This example shows how to search 9 crystals of two elements for a minimum direct gap of 1.46 eV, to within 0.30 eV, by calculating the minimum direct gap of one candidate at a time with G0W0@PBE in VASP 6.6.1. Note for beginners: the structures were not relaxed with the same method. That step was done beforehand with r2SCAN+D3(BJ). Before we start, here is the mean atomic mass of each candidate, which is known in advance.

| candidate | structure | mean atomic mass (u) |
|---|---|---|
| RuS2 | Pnnm | 55.06 |
| H2O | P4_2nm | 6.00 |
| LiCl | zinc blende | 21.20 |
| HgBr | I4/mmm | 140.25 |
| TeBr | C2/m | 103.75 |
| H2S | P4_2nm | 11.36 |
| GaSe | P6_3/mmc | 74.35 |
| MgI2 | CdI2 type | 92.70 |
| GaS | P-6m2 | 50.89 |

Earlier results for crystals of two elements show that those with a higher mean atomic mass mostly have a smaller minimum direct gap. We use this to guide our choice.

Our first calculation is for H2S, and it gives 6.88 eV.

That is too high, so we pick a crystal with a higher mean atomic mass: TeBr, whose mean atomic mass is 103.75 u. It gives 1.66 eV.

This lies within the tolerance, so we have found our crystal after two runs.